In this part we want to find the biaxial strain in the (110) plane at which the volume per atom of TiC (rock salt) reaches 10.11 Å³, within 0.02 Å³. To answer this we ran calculations with PET-OMAD-S in UPET. Only the settings -0.8, 0, +0.8 and +1.6 % were possible for the runs.

The first run, at 0 %, gives 9.89 Å³. So far the value is too low. We know that stretching a crystal usually gives it more volume, so the next step was +0.8 %, which gave 9.99 Å³.

A straight line through the last two runs reaches the target at about +1.76 %. The nearest setting we can use is +1.6 %, and it gives 10.11 Å³. We stopped here, since this result is within the tolerance. In total the search took three runs.